### Finding the strain along [001] under uniaxial stress for a set band gap in NaLiCu2Se2 (P4mm)

This entry finds the strain along [001] under uniaxial stress at which the band gap of NaLiCu2Se2 (P4mm) reaches 0.36 eV, within 0.01 eV. Calculations with PBEsol in VASP 6.6.1 supply each value. Runs are possible at -3, -1.5, 0, +1.5 and +3 % only.

A first run at +1.5 % returns 0.29 eV. The value is too low, and a single run gives no direction, so the next run uses 0 %. It yields 0.31 eV. The last two runs, joined by a straight line, point to about −3.7 %. The search takes −3 %, the nearest available, and obtains 0.36 eV. With this result inside the tolerance, the search concludes after three runs.